Of 16 films that contain tin, which reaches a minimum direct gap of 1.50 eV (tolerance 0.06 eV)? Each candidate is calculated in turn with LDA in SIESTA.

Known mean nearest-neighbour distance per candidate, taken from previous calculations:

| candidate | crystal structure | film | mean nearest-neighbour distance (Å) |
|---|---|---|---|
| SnPb2TeSe2(110) | I4/mmm | 9.2 Å | 2.9810 |
| GeSnTeSe(11-20) | R3m | 6.3 Å | 2.6574 |
| Zr2SnO6(010) | – | 8 Å, Sn at the surface | 2.0194 |
| GeSnSe2(110) | Cmc2_1 | 12.5 Å | 2.6351 |
| MgSnCS(11-20) | R3m | 3.8 Å | 2.1403 |
| Hf2Sn3O10(110) | – | 7 Å, Hf at the surface | 1.9787 |
| ZnSnN2(11-20) | R3m | 6.8 Å | 1.9645 |
| Cd2SnO4(010) | Pbam | 14.9 Å | 2.1130 |
| GeSn2C(11-20) | R3m | 3.9 Å | 2.2168 |
| GeSnO4(010) | Cmmm | 10.0 Å | 1.9354 |
| Ge2SnTe3(11-20) | – | 13 Å, Sn at the surface | 2.8662 |
| SnPbTeSe(100) | P4/nmm | 8.8 Å | 2.9074 |
| SnSiO4(010) | Cmmm | 6.4 Å | 1.8434 |
| Zr2AuIrSn2(11-20) | R3m | 4.5 Å | 2.6158 |
| CdSnAs2(11-20) | R-3m | 4.0 Å | 2.5235 |
| SnO2(110) | – | 7 Å, Sn at the surface | 2.0164 |

Earlier results for films that contain tin show that a larger mean nearest-neighbour distance mostly goes with a smaller minimum direct gap. This guides the choice of the next candidate.

1. First run on Zr2AuIrSn2(11-20): 0.23 eV.
2. Since the value is below the target, SnSiO4(010) follows, with its smaller mean nearest-neighbour distance of 1.8434 Å. It gives 1.53 eV.

This crystal is the one sought. Search complete.